Calculations with PBE in SIESTA 5.4.2 were used to find at which share of Te replaced by Se the Young's modulus of CdTe (zinc blende) came to 29.28 GPa, within 0.40 GPa. The settings open to the runs were limited to 0, 25, 50, 75 and 100 %.

At 100 %, the first result was 38.01 GPa. The value from the first run, made at the edge of the available settings, was too high. This left settings on one side only. 75 % came next and gave 37.59 GPa. The step had been in the right direction but too short. A run at 50 %, further along, gave 35.20 GPa. The direction was right, but the target was not yet reached, so 0 % came next and gave 29.37 GPa. The result matched the target of 29.28 GPa within the tolerance, and no further runs were made.